How I picked one of the crystals that contain bismuth for its minimum direct gap

Which of 12 crystals that contain bismuth has a minimum direct gap of 3.168 eV, within 0.090 eV? I worked through them one at a time with PBEsol calculations in CP2K. From earlier calculations I already had the formation energy of each candidate:

| candidate | structure | formation energy (eV/atom) |
|---|---|---|
| LuIn2BiO6 | P-3m1 | -1.8992 |
| TaSn2BiO6 | R-3 | -1.8022 |
| La2ScBiO6 | R3 | -2.8371 |
| Na2NbBiO6 | R-3 | -1.8008 |
| NaTi2BiO6 | Fm-3m | -2.3964 |
| TaBiO4 | P-4m2 | -2.0813 |
| GaInBi2O6 | P-6m2 | -1.3232 |
| KHf2BiO6 | I-42m | -2.7388 |
| CaBiO3 | P2_1/c | -1.8792 |
| BaSrBi4O12 | P2/m | -1.4105 |
| Ge2Bi2Te5 | Cm | -0.1034 |
| Y2ScBiO6 | R3 | -2.9478 |

For crystals that contain bismuth, earlier results show that those with a higher formation energy mostly have a smaller minimum direct gap, so I used that to guide the choice.

First I calculated TaSn2BiO6 and got 2.043 eV. The value is too low, so La2ScBiO6 is tried next for its lower formation energy of -2.8371 eV/atom. It gives 3.252 eV. This is the one, and the search ends here.